The question is at which strain along [1-100] under uniaxial stress the volume per atom of AlB5N6 (P3m1) reaches 6.506 Å³, to within 0.010 Å³. We answer it by calculation with PET-OMat-S+D3(BJ) in UPET. The calculations are limited to a fixed set of settings, namely -2, -1, 0, +1 and +2 %, and no values in between are available.

We begin at 0 % and obtain 6.599 Å³.

The value so far is too high. Since stretching a crystal usually gives it more volume, the next setting should lie on the side this indicates, and so we take −2 %, which gives 6.502 Å³.

This is within the tolerance, and the search is complete after two runs.

An interpolation between the runs places exactly 6.506 Å³ at roughly −1.92 %.